## Target substitution energy across point defects in crystals that contain gallium

This search looks for a substitution energy of -0.803 eV, within 0.100 eV, among 15 point defects in crystals that contain gallium, calculating one candidate at a time with PBE in VASP.

For each candidate, the change in volume per atom from earlier calculations is as follows:

```
candidate,crystal structure,defect,change in volume (%)
La3GaBr3,Pm-3m,"S-doped, cell of 28 atoms",-0.7
GaInSbP,R3m,"Cd-doped, cell of 28 atoms",0.1
GaAl3As4,P2/m,"Pb-doped, cell of 32 atoms",3.2
BaLaGaO4,P2_12_12_1,"Al-doped, cell of 28 atoms",-0.8
AlGaIn4P6,Pm,"As-doped, cell of 24 atoms",1.0
Al3GaInAs5,R3m,"Ge-doped, cell of 40 atoms",0.8
ScAl2GaS6,R3,"Zn-doped, cell of 30 atoms",0.6
GaP,I-4m2,"As-doped, +2.4% biaxial strain in the (001) plane, cell of 32 atoms",0.5
GaIn3As2P2,P-4m2,"Si-doped, cell of 32 atoms",0.3
GaCo,CsCl type,"Cu-doped, cell of 32 atoms",-0.5
AlGa3As2N2,P3m1,"Sn-doped, cell of 32 atoms",2.7
AlGaInP3,Imm2,"Sn-doped, cell of 30 atoms",2.5
AlGa5Sb6,Cm,"Mg-doped, cell of 24 atoms",0.7
Ga3AlAs4,Amm2,"P-doped, cell of 32 atoms",-0.8
AlGaPN,Pmm2,"Zn-doped, cell of 32 atoms",-0.2
```

The choice draws on earlier results for point defects in crystals that contain gallium: there, a larger change in volume per atom usually comes with a higher substitution energy.

1. For Mg-doped AlGa5Sb6, the first candidate, the substitution energy comes out as 0.283 eV.
2. This is too high, so the next candidate has a smaller change in volume per atom: Zn-doped AlGaPN, at -0.2 %. It gives 0.564 eV.
3. Against the rule of thumb, Zn-doped AlGaPN lands further from the target. The change in volume per atom alone does not decide the outcome, and the search continues. A smaller change in volume per atom should lower the result, so Al-doped BaLaGaO4 (-0.8 %) follows and gives -2.821 eV.
4. Linear estimate: a change in volume per atom of about -0.4 %. Nearest remaining candidate: Cu-doped GaCo, at -0.5 %, giving 0.534 eV.
5. A linear estimate gives a change in volume per atom of about -0.6 % for the target. Among those left, S-doped La3GaBr3 with -0.7 % is closest, and its value is -0.797 eV.

With this result, the crystal sought is found after five runs.